## A crystal with a chosen maximum zone-centre phonon frequency without LO shift among crystals with the zinc-blende structure that contain germanium

Among 8 crystals with the zinc-blende structure that contain germanium, which one has a maximum zone-centre phonon frequency without LO shift of 241 cm⁻¹ to within 8 cm⁻¹? I find out by calculating candidates one by one with PET-OMAD-S, in UPET.

The mean nearest-neighbour distance of each candidate is known from earlier calculations and is listed below.

| candidate | mean nearest-neighbour distance (Å) |
|---|---|
| SiGe | 2.3970 |
| TaGe | 2.5006 |
| TiGe | 2.4978 |
| GePb | 2.7380 |
| GeC | 1.9764 |
| HfGe | 2.6052 |
| GeSn | 2.6458 |
| PtGe | 2.3991 |

Earlier results for crystals with the zinc-blende structure that contain germanium show that those with a larger mean nearest-neighbour distance mostly have a lower maximum zone-centre phonon frequency without LO shift, and I use this to guide the choice.

For HfGe, the first candidate, the result is 210 cm⁻¹.

Since the result lies below the target, I choose a candidate with a smaller mean nearest-neighbour distance. It is TaGe (2.5006 Å), and the result is 245 cm⁻¹.

The search is complete after two runs, since this is the crystal sought.